Screening crystals that contain magnesium for their formation energy

The task here is to find, among 14 crystals that contain magnesium, a crystal whose formation energy is -2.4654 eV/atom within 0.0900 eV/atom. Each candidate is calculated in turn with r2SCAN in VASP.

The table below lists the mean nearest-neighbour distance of each candidate, as known from earlier calculations.

| candidate | mean nearest-neighbour distance (Å) |
|---|---|
| MgCd3O4 (Cmc2_1) | 2.0784 |
| Sr4MgCdSi4O14 (P-4) | 1.8038 |
| NaMgAlSe3 (C2/c) | 2.4631 |
| Mg3Zn3Se5S (Cm) | 2.4523 |
| Mg3Hg2Se5 (I-4m2) | 2.6036 |
| MgAg (CsCl type) | 2.8575 |
| MgSiP2O8 (Amm2) | 1.5807 |
| MgSc2C2 (P-6m2) | 2.1962 |
| Mg3Zn5Te8 (Pmm2) | 2.6813 |
| Mg3Te2Se (Imm2) | 2.6529 |
| Mg5TeS4 (I4/m) | 2.5424 |
| MgZnCdSe3 (P3m1) | 2.5298 |
| Mg3Zn2O5 (Immm) | 2.0980 |
| Rb2Mg2SbP (P4mm) | 3.0350 |

Among crystals that contain magnesium, a larger mean nearest-neighbour distance mostly goes with a higher formation energy, as earlier results show. This tells us which candidates to try first. For Mg5TeS4, the first candidate, the calculation yields -1.4766 eV/atom. We are above the target, so a crystal with a smaller mean nearest-neighbour distance comes next. For Mg3Zn2O5, with 2.0980 Å, the value is -2.4485 eV/atom. This is close enough to the target of -2.4654 eV/atom, so this is the crystal we set out to find.